The task is to find the strain along [001] under uniaxial stress at which Cs4ZnCl6 (Im-3m) has a volume per atom of 39.610 Å³, to within 0.050 Å³. Each run uses PBEsol in GPAW. Runs can only be done at -3, -1.5, 0, +1.5 and +3 %. Nothing in between is available.

At +1.5 %, the first calculation yields 40.314 Å³. We know that stretching a crystal usually gives it more volume. With the value so far too high, the next setting to try is -1.5 %. It gives 39.811 Å³. Joining the last two results by a straight line gives about -2.7 % for the target. At -3 %, the nearest setting, the result is 39.603 Å³. This meets the tolerance, which ends the search after three runs.